On the biaxial strain in the (0001) plane needed for a given density in Ge2Bi2Te5 (R3m)

At which biaxial strain in the (0001) plane does the density of Ge2Bi2Te5 (R3m) reach 6.79 g/cm³, within 0.01 g/cm³? Calculations with rev-vdW-DF2 in VASP 6.6.1 answer this. Runs could be performed at 0, +0.75, +1.5 and +2.25 % and at no other settings.

To begin with, a run at 0 % gives 6.96 g/cm³.

Here the value was too high, and stretching a crystal usually lowers its density. The next setting chosen on that basis was +1.5 %, giving 6.84 g/cm³.

The last two runs, joined by a straight line, point to about +2.12 %. The closest available setting, +2.25 %, gives 6.79 g/cm³.

The result falls within the tolerance, which concluded the search.